## Hunting for a particular transverse speed of sound among crystals of space group I-42d

The task is to find, among 8 crystals of space group I-42d, one with a transverse speed of sound of 1.6 km/s, give or take 0.1 km/s. Candidates are calculated one by one with PBEsol in GPAW.

Here are the candidates alongside their mean nearest-neighbour distance, as found in earlier calculations.

```
candidate,mean nearest-neighbour distance (Å)
CdSiP2,2.3272
AgInTe2,2.7553
BeGeAs2,2.2950
LiGaSe2,2.4505
CuBTe2,2.3406
ZnCdTe2,2.6704
Ga2SiSe,2.4376
Ga2GeS,2.4283
```

The choice is guided by what earlier results show for crystals of space group I-42d: those with a larger mean nearest-neighbour distance mostly have a lower transverse speed of sound.

First up is Ga2GeS: its transverse speed of sound comes out at 2.7 km/s.

Since the value is above the target, a crystal with a larger mean nearest-neighbour distance comes next. AgInTe2, whose mean nearest-neighbour distance is 2.7553 Å, yields 1.6 km/s.

This is the crystal being sought, so the search ends here.